The aim is to find, among 12 crystals of space group I4/mmm that contain oxygen, a crystal with an elastic constant C11 of 99.4 GPa, accepted within 9.0 GPa. Each candidate is calculated separately with PBEsol, using VASP.

Earlier calculations provide the formation energy for every candidate, as shown in the following table.

| candidate | formation energy (eV/atom) |
|---|---|
| K2SrNb2O7 | −2.75 |
| Rb2HgO2 | −1.08 |
| Ba2HfO4 | −3.29 |
| Ca4Bi2O | −1.58 |
| Ba2ZrO4 | −3.18 |
| Sr2WO4 | −2.58 |
| KAgO | −0.82 |
| Sr2TiO4 | −3.18 |
| Sc2SeO2 | −2.97 |
| Zr2N2O | −2.23 |
| Na2HgO2 | −1.11 |
| Sb2SeO2 | −0.97 |

Earlier results for crystals of space group I4/mmm that contain oxygen show that those with a higher formation energy mostly have a lower elastic constant C11. The next candidate is chosen with this in mind.

The first candidate is Sr2TiO4, with a calculated elastic constant C11 of 263.6 GPa.

Because the value is too high, the search turns to Na2HgO2, which has a higher formation energy (−1.11 eV/atom). The calculation gives 76.1 GPa.

From the last two points, a straight line predicts a formation energy of roughly −1.37 eV/atom. The nearest remaining crystal is Ca4Bi2O, with −1.58 eV/atom. It yields 100.8 GPa.

This crystal is the one that was looked for, so the search ends here.